For CdO (rock salt) I looked for the biaxial strain in the (001) plane that gives a volume per atom of 13.06 Å³, accepting a deviation of up to 0.02 Å³. The calculations were done with PBEsol in GPAW 26.7.0. Runs are available only at -0.8, 0, +0.8 and +1.6 %.

My first setting was 0 %, which gives 12.87 Å³. It is known that stretching a crystal usually gives it more volume. The value I have is too low, so I stepped to +0.8 % on the appropriate side and obtained 12.97 Å³.

From the last two runs, a linear estimate points to about +1.52 %, so I chose +1.6 % as the nearest available setting. It gives 13.07 Å³. That meets the target within tolerance. I ended the search after three runs.